The aim is to find, among 10 crystals that contain lithium, one with a Fermi velocity of 9.199 ×10⁵ m/s, within 0.300 ×10⁵ m/s. Candidates are calculated one by one with PBEsol in VASP. Before these calculations, all structures were relaxed with PBE. The table below lists the mean atomic mass already known for each candidate.

```
candidate          mean atomic mass (u)
LiNiO2 (R-3m)                      24.4
LiMgHgPd (F-43m)                   84.6
LiMoN2 (R3m)                       32.7
LiCu3 (I4/mmm)                     49.4
LiAl2Ni (Heusler)                  29.9
LiMnS2 (R-3m)                      31.5
LiMnO2 (R3m)                       23.5
Li2Ag (R3m)                        40.6
LiGa2Ru (Heusler)                  61.9
LiInO (P4/mmm)                     45.9
```

Trend from earlier results, limited to crystals that contain lithium: higher mean atomic mass, mostly higher Fermi velocity. Candidates are picked accordingly.

Starting with LiMnS2 gives a Fermi velocity of 3.418 ×10⁵ m/s. Too low. The next choice is LiGa2Ru, whose mean atomic mass is higher at 61.9 u. It yields 6.910 ×10⁵ m/s. A straight line through the last two results puts the target at a mean atomic mass of about 81.8 u. Of the remaining candidates, LiMgHgPd comes nearest, with 84.6 u. It gives 9.355 ×10⁵ m/s. The target value 9.199 ×10⁵ m/s is met by this crystal, and the search stops.